## Searching among crystals of space group C2 for a chosen mean nearest-neighbour distance

Among 9 crystals of space group C2, a crystal with a mean nearest-neighbour distance of 2.6260 Å is sought, with a tolerance of 0.0200 Å. Each candidate is calculated in turn, using PET-OMAD-S in UPET 0.3.1. The candidates and their known mean atomic masses are listed below.

| candidate | mean atomic mass (u) |
|---|---|
| Ti2SiGe3 | 57.0 |
| Si5Ge6Sn | 57.9 |
| Ta3Nb3PN5 | 76.9 |
| Ti2TaNbV2N6 | 46.3 |
| Cu3Au2Sn | 117.2 |
| SnPbSeS | 109.2 |
| SiGeO4 | 27.5 |
| Ta3NbN4 | 86.5 |
| Ta3SiGe5 | 103.8 |

Among crystals of space group C2, a higher mean atomic mass mostly goes with a larger mean nearest-neighbour distance, as earlier results show. The search uses this to choose the next candidate.

The first candidate is Ti2TaNbV2N6. Its mean nearest-neighbour distance comes out as 2.0703 Å.

Since the result is too low, Ta3NbN4 is chosen next for its higher mean atomic mass of 86.5 u. It yields 2.2082 Å.

A result that is too low calls for a higher mean atomic mass. The candidate Cu3Au2Sn has 117.2 u. It yields 2.6448 Å.

The target was 2.6260 Å, and this result lies within the tolerance. This crystal is therefore the one that was sought.